The aim is to find, among 10 crystals of two elements, a crystal whose effective hole mass is 4.1 mₑ within 0.1 mₑ. Each candidate is calculated in turn with PBEsol in SIESTA. The structures used here had earlier been relaxed with PBE. Earlier calculations give the minimum direct gap of each candidate, as listed below.

\begin{tabular}{lr}
\hline
candidate & minimum direct gap (eV) \\
\hline
Ta2O5 (Pmm2) & 2.53 \\
Si3N4 (P6\_3/m) & 4.21 \\
Si9Ge (R3m) & 1.27 \\
Nb2O5 (C2/c) & 2.55 \\
SiGe (Cm) & 0.86 \\
Ta3N5 (Cmcm) & 1.37 \\
SiC11 (Cm) & 2.43 \\
TiO2 (rutile) & 1.76 \\
Ta2O5 (Cm) & 2.97 \\
Si13Ge (R3m) & 1.27 \\
\hline
\end{tabular}

Earlier results for crystals of two elements link minimum direct gap and effective hole mass: where the minimum direct gap is larger, the effective hole mass is mostly larger. This rule guides the search.

The first calculation, for TiO2, gives 3.0 mₑ.

That is too low, so a crystal with a larger minimum direct gap comes next: Nb2O5, with 2.55 eV. It gives 4.1 mₑ.

It is therefore the crystal that was sought, and no further candidates need checking.